From a set of 10 crystals of space group Amm2, a crystal with a minimum direct gap of 2.22 eV (tolerance 0.10 eV) is sought. The calculations are carried out with PBE in ABINIT, for one candidate at a time. All structures used here were previously relaxed with PBEsol.

The table below gives the known mean atomic mass for every candidate.

| candidate | mean atomic mass (u) |
|---|---|
| BaZr2PbO6 | 62 |
| KYHf2Se6 | 96 |
| NbPb2SbO6 | 73 |
| Li4PC2N3 | 12 |
| Ag5PS4Cl2 | 64 |
| BaTiO3 | 47 |
| RbNbO3 | 45 |
| ZnBe3O4 | 20 |
| KLuHf2Se6 | 104 |
| SrTiO3 | 37 |

Previous results for crystals of space group Amm2 suggest that the minimum direct gap is mostly smaller when the mean atomic mass is higher, and the candidates are chosen accordingly. The first candidate is KLuHf2Se6, whose minimum direct gap comes out as 0.88 eV. Too low. The search turns to Ag5PS4Cl2, whose mean atomic mass of 64 u is lower, and finds 1.69 eV. A linear estimate from the two most recent results places the target near a mean atomic mass of 38 u. The closest remaining candidate is SrTiO3 (37 u), which yields 2.31 eV. With this result inside the tolerance, the crystal sought has been found after three runs.